**Finding a crystal with a wanted minimum direct gap among crystals that contain palladium**

Sought: a crystal among 13 crystals that contain palladium with a minimum direct gap of 0.5 eV, to within 0.1 eV. Calculations use HSE06 in VASP 6.6.1, one candidate after another. Before these calculations, all structures had been relaxed with PBEsol. Already available for each candidate is its mean atomic mass, as follows.

```
candidate              mean atomic mass (u)
PdSeS (Pca2_1)                        72.48
Cs2PdCl4 (P4/mmm)                     73.43
LuPdSb (half-Heusler)                134.38
Rb2Pd3Se4 (Fddd)                      89.56
TiPdSi (half-Heusler)                 60.79
HfPdGe (half-Heusler)                119.18
TiPdGe (half-Heusler)                 75.64
K2PdC2 (P-3m1)                        41.73
ZrPdGe (half-Heusler)                 90.09
HfPdSn (half-Heusler)                134.54
YPdBi (half-Heusler)                 134.77
PdPtSe4 (P2_1/c)                     102.90
Cs4NiPdAs4 (C2/m)                     99.64
```

The choice rests on earlier results for crystals that contain palladium, in which a higher mean atomic mass mostly comes with a smaller minimum direct gap. First up is Rb2Pd3Se4, with a result of 2.0 eV. Too high, so the search moves to a higher mean atomic mass. YPdBi, at 134.77 u, gives 0.5 eV. This crystal is the one that was looked for, so the search ends here.